**Volume per atom of AlAs (zinc blende) as a function of biaxial strain in the (110) plane**

The question addressed is at which biaxial strain in the (110) plane the volume per atom of AlAs (zinc blende) comes to 21.58 Å³, within 0.07 Å³. It is answered with r2SCAN calculations in GPAW. Calculations can be carried out at -4.5, -3, -1.5 and 0 % and at no other settings.

At 0 %, a value of 22.94 Å³ is obtained in the first run.

Because stretching a crystal usually gives it more volume, and the value so far is too high, the search was moved to -1.5 %. A value of 22.47 Å³ was found.

By linear estimate, the target should be reached at about -4.3 %. The next run is therefore made at -4.5 %, which gives 21.60 Å³.

With this, 21.58 Å³ is reached within the tolerance, and no further setting is tried.